### Finding a crystal with a given Debye temperature among crystals of space group Pm-3m that contain boron

The target is a Debye temperature of 511 K, with a tolerance of 20 K. There are 9 crystals of space group Pm-3m that contain boron to choose from. We calculate them one at a time, with PET-OMat-S in UPET. Here is a table of the mean nearest-neighbour distance for all candidates. The values come from earlier calculations.

```
candidate	mean nearest-neighbour distance (Å)
BaB6	1.9515
SrB6	1.8987
EuB6	1.8682
Ta3NbB4	2.3021
Sc3PbB	2.5358
Sc3BBi	2.5399
CaB6	1.8666
Sc3SnB	2.5210
NdB6	1.8483
```

Earlier results for crystals of space group Pm-3m that contain boron show a trend. Those with a larger mean nearest-neighbour distance mostly have a lower Debye temperature. We use this to guide our choice. Let us begin with Sc3BBi. Its Debye temperature is 395 K. This result is too low. So we pick a crystal with a smaller mean nearest-neighbour distance. We choose Ta3NbB4, whose mean nearest-neighbour distance is 2.3021 Å. It gives 514 K. That is a match. The crystal meets the target of 511 K, and the search ends after two runs.